The task is to find the shear strain between [001] and [110] at which the maximum zone-centre phonon frequency without LO shift of NbFeSb (half-Heusler) reaches 279 cm⁻¹, within 1 cm⁻¹, using PBEsol calculations in GPAW 26.7.0. The available settings were limited to 0, +2.25, +4.5 and +6.75 %.

A first run is made at 0 % and gives 274 cm⁻¹.

With the first setting already at the limit of the range and its result too low, every remaining candidate lies on one side. Next in line is +2.25 %, with a result of 279 cm⁻¹. This is within the tolerance, and the search ends after two runs.